# Finding a crystal with a set maximum zone-centre phonon frequency without LO shift among crystals of three elements

My aim is a crystal among 11 crystals of three elements with a maximum zone-centre phonon frequency without LO shift of 189.85 cm⁻¹, give or take 20.00 cm⁻¹. I run PET-MAD-S 1.6+D3(BJ) calculations in UPET for one candidate after another.

Here is the mean atomic mass of every candidate, known in advance.

```
candidate     structure  mean atomic mass (u)
Mg3Cd5Te8            Pm                103.49
TaBiF8             Cmmm                 54.19
TiNF       half-Heusler                 26.96
RbLuO2             R-3m                 73.11
Ga8Se7S            P3m1                 71.42
Ag4I3Cl            P3m1                105.95
Zn2TeSe           P-4m2                 84.33
TaSbO5               Pm                 54.67
Ga5SbAs4            R3m                 77.01
MgZn6Se7            R3m                 69.24
Cd7Se2S5            R3m                 78.94
```

Earlier results for crystals of three elements indicate that the maximum zone-centre phonon frequency without LO shift tends to be lower when the mean atomic mass is higher, so I chose candidates with this in mind.

First I calculated Cd7Se2S5, and the maximum zone-centre phonon frequency without LO shift is 302.01 cm⁻¹. Since the result is too high, I moved to Mg3Cd5Te8, whose mean atomic mass is higher at 103.49 u. The result is 277.71 cm⁻¹. The value is above the target. I therefore chose Ag4I3Cl, with its higher mean atomic mass of 105.95 u, and got 195.52 cm⁻¹. This crystal meets the target of 189.85 cm⁻¹, and I stopped the search here.